## Finding the volume per atom that gives Tl (Pm-3m) the wanted pressure

The aim here is to find the volume per atom at which Tl (Pm-3m) has a pressure of 0.6 GPa, within 0.2 GPa. The calculations use RPBE in VASP. Keep in mind that results exist only at 34.171, 35.656, 37.142, 38.627, 40.113 and 41.599 Å³.

Starting at 37.142 Å³, we get 0.0 GPa. So far the result is too low. We know that a smaller volume means a higher pressure, so the search moves to 35.656 Å³. That run gives 0.7 GPa.

It is within the tolerance, so the search is done after two runs. Between the runs, an interpolated estimate for exactly 0.6 GPa is about 35.87 Å³.